Finding the pressure for a set change in volume per atom in Zn2CdHg3O6 (P3m1)

This entry finds the pressure at which the change in volume per atom of Zn2CdHg3O6 (P3m1) reaches -8.1 %, within 0.4 %. Calculations with PBEsol in CP2K 2026.2 supply each value. Only the settings 3, 6, 9 and 12 GPa are available for this search.

A first run at 12 GPa returns -10.4 %. The first result, from a setting at the end of the range, lies below the target. The remaining settings all lie on one side, and the search picks 6 GPa from them. This run returns -5.8 %. By a linear estimate from the last two runs, the target lies at about 9.0 GPa. At the nearest setting, 9 GPa, the result is -8.3 %. This result is close enough to -8.1 %, and the search ends after three runs.